## In-plane stress of B2PN (P3m1) as a function of biaxial strain in the (0001) plane

The question is this. At what biaxial strain in the (0001) plane does the in-plane stress of B2PN (P3m1) reach −8.4 GPa, within 0.8 GPa? We answer it with PBE calculations in GPAW 26.7.0. Only a fixed set of settings is allowed: -1.5, -0.75, +0.75 and +1.5 %.

At −0.75 %, the starting point, the value is −4.1 GPa. So far the value is too high. Since more stretching needs more tensile stress, the search moves to −1.5 %. The result is −8.5 GPa. That is close enough to −8.4 GPa. The search stops after two runs.